We look for the biaxial strain in the (0001) plane that brings the volume per atom of Si3N4 (P6_3/m) to 10.530 Å³ (tolerance 0.040 Å³), calculating with LDA in VASP. Keep in mind that runs are restricted to -2.4, -1.2, 0, +1.2 and +2.4 %.

Run one is at 0 % and yields 10.322 Å³. We are too low at the moment. Since stretching a crystal usually gives it more volume, +1.2 % is the sensible next step. It comes out at 10.520 Å³. With 10.520 Å³ at +1.2 %, the target is met after two runs.